### Tuning the volume per atom of TaWMoN3 (P3m1) by biaxial strain in the (0001) plane

For TaWMoN3 (P3m1), the biaxial strain in the (0001) plane is sought that gives a volume per atom of 10.83 Å³, with a tolerance of 0.02 Å³. All runs use PBE in VASP 6.6.1. Calculations can be carried out at the following settings only: -1, 0, +1 and +2 %.

First setting: 0 %. Result: 10.53 Å³. At this stage the result is too low, and stretching a crystal usually gives it more volume. Setting +1 % is therefore run next. It gives 10.67 Å³. Drawing a straight line through the two latest results puts the target near +2.1 %, so the next run is at +2 %. It gives 10.82 Å³. That lies within the tolerance, and no further runs are needed.

The following table lists the runs in full, in the order in which they were done.

```
strain (%)  volume per atom (Å³)
0                          10.53
1                          10.67
2                          10.82
```